### Candidates from crystals that contain oxygen for a required band gap

Which of 13 crystals that contain oxygen has a band gap of 1.09 eV, within 0.20 eV? The band gap is calculated with BLYP in VASP 6.6.1, one candidate at a time. These calculations use geometries relaxed earlier with r2SCAN. Before starting, the mean atomic mass of each crystal is available, as follows.

| candidate | structure | mean atomic mass (u) |
|---|---|---|
| Ru3WO8 | Immm | 51.25 |
| KClO3 | P2_1/m | 24.51 |
| KNaNb2O6 | R3m | 34.39 |
| LaInO | P4/nmm | 89.91 |
| SnSiO4 | P2 | 35.13 |
| Sc2HfGeO7 | Cm | 41.18 |
| TaRhO4 | I4_1md | 57.98 |
| MgTaNbO6 | P-42_1m | 43.79 |
| LaScAl2O6 | R32 | 33.38 |
| Ge2N2O | Cmc2_1 | 37.85 |
| LaAl2BiO6 | R32 | 49.78 |
| SiGe3N4O2 | P1 | 33.40 |
| LiBO2 | P2_1/c | 12.44 |

In earlier results for crystals that contain oxygen, a smaller band gap was mostly found together with a higher mean atomic mass. This steers the choice.

Began with LiBO2 and got 5.83 eV.

The value is too high, so the next pick has a higher mean atomic mass. TaRhO4, with 57.98 u, gives 0.97 eV.

Match found: this is the crystal that was looked for. Search closed.